### Point defects in crystals that contain arsenic: locating a target defect formation energy

Given 8 point defects in crystals that contain arsenic, we look for one whose defect formation energy equals 2.63 eV within 0.10 eV, calculating candidates one by one with PBE in VASP 6.6.1. Values of maximum shift of a host atom for the candidates, known from earlier calculations, are given in the table.

| candidate | crystal structure | defect | max. shift of a host atom (Å) |
|---|---|---|---|
| BaRu2As2 | I4/mmm | Ru vacancy, cell of 24 atoms | 0.150 |
| ScAs | rock salt | Li interstitial, cell of 33 atoms | 0.201 |
| Al5As3P2 | R3m | As-on-P antisite (site 1 of 2), cell of 40 atoms | 0.075 |
| Co2Cu2SbAs | P4mm | Cu vacancy (next to 4 As, 4 Co and 1 Sb), cell of 23 atoms | 0.041 |
| Ga3SbAs2 | P3m1 | Sb-on-As antisite (site 2 of 4), cell of 36 atoms | 0.130 |
| Al2GaBAs4 | Pm | As vacancy (site 4 of 4), cell of 31 atoms | 0.680 |
| AlGaSbAs | Pmm2 | Al vacancy, cell of 31 atoms | 0.482 |
| Bi7AsSe4 | P3m1 | As-on-Bi antisite (site 2 of 7), cell of 36 atoms | 0.101 |

For point defects in crystals that contain arsenic, earlier results indicate that the defect formation energy is mostly higher where the maximum shift of a host atom is larger. The choice of candidates follows this trend.

For the As-on-Bi antisite in Bi7AsSe4, the first candidate, the calculation gives 0.15 eV. This is too low, so a crystal with a larger maximum shift of a host atom is tried next: the As vacancy in Al2GaBAs4, whose maximum shift of a host atom is 0.680 Å. It gives 3.01 eV. The result exceeds the target. We therefore choose the Al vacancy in AlGaSbAs, whose maximum shift of a host atom is smaller (0.482 Å), and obtain 2.57 eV. The condition is satisfied, and the search is complete after three runs.